### How the volume per atom of Pt (fcc) depends on uniaxial strain along z

The question is at which uniaxial strain along z the volume per atom of Pt (fcc) reaches 15.33 Å³, within 0.03 Å³. I answered it with PBE calculations in the unnamed plane-wave code. Any run would have to use one of -3, -2.5, -2, -1, -0.5, 0, +0.5, +1, +2 and +2.5 %.

At +1 %, the first result is 15.82 Å³.

Right now the value is too high. Since stretching a crystal usually gives it more volume, I moved to -0.5 %. The value there is 15.59 Å³.

Drawing a straight line through the last two points puts the target near -2.20 %. The nearest setting I can use is -2 %. It gives 15.35 Å³.

This is close enough to 15.33 Å³. The search ends after three runs.